## The Fermi velocity of CoRh (WC type) as a function of biaxial strain in the (10-10) plane

To pin down the biaxial strain in the (10-10) plane at which CoRh (WC type) had a Fermi velocity of 4.50 ×10⁵ m/s, within 0.01 ×10⁵ m/s, a series of rSCAN runs was made in VASP 6.6.1. The calculations started from structures that had already been relaxed with PBEsol. Only a fixed set of settings was available for the simulations: -2.4, -1.2, 0, +1.2 and +2.4 %.

Starting at 0 %, the calculation returned 4.57 ×10⁵ m/s.

Too high, and with only one point the direction was unknown. A second run at +1.2 % gave 4.50 ×10⁵ m/s.

The value was within the tolerance of the target, which ended the search after two runs.